Aim: find among 11 crystals of space group I4mm one whose density of states near the Fermi level is 0.111 states/eV per atom, within 0.020 states/eV per atom. Candidates are run one by one with AM05 in SIESTA. From earlier work, the volume per atom of each candidate is as follows.

\begin{tabular}{lr}
\hline
candidate & volume per atom (Å³) \\
\hline
LaGa3Pt & 19.69 \\
BaGa3Pt & 21.45 \\
LaAl3Au & 20.46 \\
LaAl3Ag & 20.65 \\
LaAl3Cu & 19.17 \\
HfWSi & 16.37 \\
HfWSe5 & 39.40 \\
Ba4BiSb & 42.40 \\
BaHfCuO4 & 13.19 \\
SrGa3Pt & 20.24 \\
HfCuPbO4 & 12.97 \\
\hline
\end{tabular}

The choice is steered by earlier results for crystals of space group I4mm, in which volume per atom and density of states near the Fermi level mostly rise together, a larger volume per atom going with a higher density of states near the Fermi level.

The first candidate is LaAl3Au, and its density of states near the Fermi level comes out as 0.257 states/eV per atom.

As the result is above the target, the next candidate should have a smaller volume per atom. BaHfCuO4, at 13.19 Å³, comes out at 0.117 states/eV per atom.

That matches the target of 0.111 states/eV per atom. Search closed after two runs.